Matching a wanted transverse speed of sound within crystals of space group Pm-3m

Which of 9 crystals of space group Pm-3m has a transverse speed of sound of 1.161 km/s, within 0.100 km/s? The transverse speed of sound is computed one candidate at a time with PBEsol in Quantum ESPRESSO 7.5.

Candidates and their known mean atomic mass:

```
candidate	mean atomic mass (u)
Sc3AlPb	74
KAg3Cl4	63
Sr3PbSe4	98
Ba4SeO3	85
Ca3GeSe4	64
Hf3TaC4	96
Cs4I3Br	124
Zr3TaC4	63
Ti3TaC4	47
```

Among crystals of space group Pm-3m, those with a higher mean atomic mass have mostly had a lower transverse speed of sound in earlier results. That guides which candidate to try.

KAg3Cl4 goes first and gives a transverse speed of sound of 1.510 km/s.

Too high. A higher mean atomic mass should help, so Ca3GeSe4 (64 u) comes next and yields 2.796 km/s.

Ca3GeSe4 breaks the rule of thumb and moves away from the target. The mean atomic mass isn't everything. Since the value is too high, the next candidate is Hf3TaC4, whose mean atomic mass is higher (96 u). Result: 3.946 km/s.

The result of Hf3TaC4 moved away from the target, so the mean atomic mass is only part of the picture. Since the value is too high, the next candidate is Cs4I3Br, whose mean atomic mass is higher (124 u). Result: 1.102 km/s.

This crystal fits, so the search stops.